This section looks for the pressure at which the density of RbVCrO6 (Imma) comes to 4.10 g/cm³ (to within 0.01 g/cm³). The calculations use r2SCAN+rVV10 in the unnamed plane-wave code. A run may be requested at 0, 2, 4 and 6 GPa, but not at any other setting.

The search starts at 4 GPa. The result there is 4.21 g/cm³. The value so far is too high. Since pressure raises the density, the next setting to try is 0 GPa, which gives 4.09 g/cm³.

The result falls within the tolerance, so no further runs are needed. In all, two runs were made. If we interpolate between the runs, the value of exactly 4.10 g/cm³ corresponds to about 0.33 GPa.